We run VASP 6.6.1 with PBEsol at several values of the strain along [100] under uniaxial stress until the transverse strain of Al2Ga2AsN3 (Pm) lies within 0.04 % of −0.25 %. We restrict the calculations to the settings -2, -1, +1 and +2 %, since the setup admits no others.

Starting at −1 %, we find 0.23 %. So far the value is too high. We know that a crystal that is stretched in one direction usually shrinks across it. The next run therefore uses +2 % and returns −0.43 %. A linear estimate from the last two runs places the target near +1.2 %. We run at +1 %, the closest setting available, and obtain −0.22 %. At +1 % the value is −0.22 %, close enough to −0.25 %. The search takes three runs.